**Search over biaxial strain in the (001) plane for a target volume per atom in HfTi3O8 (P2/m)**

For HfTi3O8 (P2/m), the goal is a volume per atom of 11.13 Å³ within 0.02 Å³, and the biaxial strain in the (001) plane that gives it is sought through PET-MAD-S 1.6 calculations in UPET 0.3.1. Runs are possible at -2.4, -1.2, 0, +1.2 and +2.4 % only, so the answer has to be one of these settings.

The search begins at 0 %, with a result of 10.93 Å³. It is known that stretching a crystal usually gives it more volume. With the current value too low, this points to +1.2 %, and the result there is 11.03 Å³. Drawing a straight line through the last two results puts the target at about +2.4 %. Of the available settings, +2.4 % is nearest, and it gives 11.13 Å³. That result lies close enough to 11.13 Å³, so no further run is needed.